**Picking a crystal with a set Debye temperature from crystals with the cubic perovskite structure**

Which of 15 crystals with the cubic perovskite structure has a Debye temperature of 168 K, within 20 K? The Debye temperature is calculated for one candidate at a time, with PBE in VASP. The mean nearest-neighbour distance of each candidate is known from earlier calculations and is listed below.

```
candidate,mean nearest-neighbour distance (Å)
BaTaO3,2.24
SrPbO3,2.32
ScAlO3,1.97
NaMnF3,2.27
SrTaO3,2.20
CsCaH3,2.50
RbPbI3,3.46
AlInO3,2.01
RbHgCl3,2.90
MoPbO3,2.18
PbZrO3,2.27
CsPbF3,2.65
BaIrO3,2.21
MgTiO3,2.08
KPbCl3,3.08
```

For crystals with the cubic perovskite structure, earlier results suggest that the mean nearest-neighbour distance and the Debye temperature tend to move in opposite directions. Candidates with a larger mean nearest-neighbour distance are therefore expected to have a lower Debye temperature.

We start with PbZrO3, which gives 428 K. The result lies above the target. The next candidate therefore has a larger mean nearest-neighbour distance: RbHgCl3, at 2.90 Å, which gives 160 K. With this result, the search has found its crystal after two runs.